### The density of ZrTi2VSi4 (Pmmm) as a function of pressure: locating the target

This part of the work searches over pressure for ZrTi2VSi4 (Pmmm) until its density matches 5.3 g/cm³ to within 0.1 g/cm³, using PBEsol calculations in VASP. For now, the set of settings we can run is limited to 0, 5, 10 and 20 GPa.

First up is the run at 0 GPa, which gives 5.0 g/cm³. So far the result is too low. Since pressure raises the density, we moved to 5 GPa next, and that gave 5.1 g/cm³. Since the last step was in the right direction but too short, we pushed on to 20 GPa, which gives 5.6 g/cm³. From the last two points, a straight line hits the target at roughly 11.0 GPa. The closest setting on offer is 10 GPa, with a result of 5.3 g/cm³. The target is reached at 10 GPa, with a result of 5.3 g/cm³. In all, the search needed four runs.